We search 15 crystals that contain tellurium for a density of 8.19 g/cm³ within 0.20 g/cm³, calculating each candidate separately with PBEsol in CP2K. We already know the mean atomic mass of every candidate, as the following table shows.

```
candidate,structure,mean atomic mass (u)
PbSb2Te4,I-4m2,137.30
GeSn3Te3Se,R3m,111.32
Zn4CdTeS4,R3m,62.98
ZnTe,P6_422,96.49
Cd3TeSeS,P3m1,95.98
Zn7CdTe2S6,P3m1,63.60
Ge4SnTe5,I4/mmm,104.72
CdPbTe2,R-3m,143.70
Ge3Sn2Te2Se2S,Cm,90.05
Ge3Te2Se,C2/m,92.01
PtGeTeSe,P4/mmm,118.57
FeNiTe2,P-3m1,92.43
GeSnTeS,R3m,87.75
AuBiTe4,P2/m,152.72
MgHgTe2,P4/mmm,120.02
```

The search draws on a trend from earlier results: crystals that contain tellurium with a higher mean atomic mass mostly have a higher density. The first candidate is PbSb2Te4, with a density of 6.54 g/cm³. Too low, so we choose AuBiTe4, whose mean atomic mass is higher at 152.72 u. Its result is 8.28 g/cm³. This crystal meets the target, and the search ends.